### Screening of crystals with the antifluorite structure for a target band gap

Calculations with PBE+D3 in CP2K 2026.2 are used to find, among 8 crystals with the antifluorite structure, a crystal whose band gap equals 3.749 eV to within 0.100 eV. Only one candidate is calculated at a time. Values of volume per atom from earlier calculations are given below for all candidates.

```
candidate	volume per atom (Å³)
Ca2As	27.9
Ga2Au	19.0
Li2O	8.0
Li2Te	22.0
Li2S	14.7
Na2Se	26.2
Ag2S	19.5
Li2Se	17.0
```

For crystals with the antifluorite structure, a larger volume per atom has been found in earlier results to go mostly with a smaller band gap, and the selection was guided accordingly.

The calculation for Ag2S, chosen as the first candidate, gives 0.000 eV.

This result is too low, so a crystal with a smaller volume per atom is taken next: Li2O, with a volume per atom of 8.0 Å³. It gives 5.272 eV.

Since the value is too high, the search moves to a larger volume per atom. For Li2S, with 14.7 Å³, 3.718 eV is obtained.

As this value lies within the tolerance of the target, the search among the crystals was concluded with this candidate.